I search 8 crystals that contain barium for an elastic constant C33 of 16.5 GPa ± 2.0 GPa, calculating one candidate after another with PBE in SIESTA.

Earlier calculations supply the following formation energies for the candidates.

```
candidate,structure,formation energy (eV/atom)
BaSnS2,R-3m,-1.332
BaHgS2,R-3m,-1.222
BaHgO2,R-3m,-1.709
BaHgSe2,R-3m,-1.178
BaInAs,P3m1,-0.800
Ba4Sr,I4/m,-0.012
BaLi5,P6/mmm,-0.007
Ba2Ag2SeC,P-6m2,-0.140
```

Earlier results for crystals that contain barium show that those with a higher formation energy mostly have a lower elastic constant C33. I use this to guide the choice.

My first run is for Ba2Ag2SeC. The elastic constant C33 is 62.4 GPa. Above the target, so the next candidate should have a higher formation energy. BaLi5, at -0.007 eV/atom, gives 17.4 GPa. The result is close enough to 16.5 GPa. I take this crystal as the answer.